Picking from crystals of space group R-3m that contain thallium by volume per atom

Among 15 crystals of space group R-3m that contain thallium I want to find one with a volume per atom of 36.10 Å³, within 0.70 Å³. The volume per atom is computed with PBE in VASP for one candidate after another. The following table gives the mean atomic mass of the candidates, which is known beforehand.

| candidate | mean atomic mass (u) |
|---|---|
| Tl4Si | 169 |
| Tl2Ru | 170 |
| Tl2H | 137 |
| Li3TlF2 | 44 |
| AlTlS3 | 66 |
| Tl2Si3 | 99 |
| Tl2H3 | 82 |
| Tl3H2 | 123 |
| Tl2Br | 163 |
| Tl3S2 | 135 |
| TaTl3Ag3 | 160 |
| LaTaTl3 | 187 |
| Tl2Os | 200 |
| Tl3F2 | 130 |
| Y2TlRe | 142 |

I rely on a pattern seen earlier for crystals of space group R-3m that contain thallium: those with a higher mean atomic mass mostly show a larger volume per atom.

Starting with Y2TlRe, I get 25.13 Å³.

The result is too low. The next candidate should have a higher mean atomic mass, so I take LaTaTl3, with 187 u, and obtain 35.78 Å³.

The result lies within the tolerance of the target, which makes this the crystal I wanted.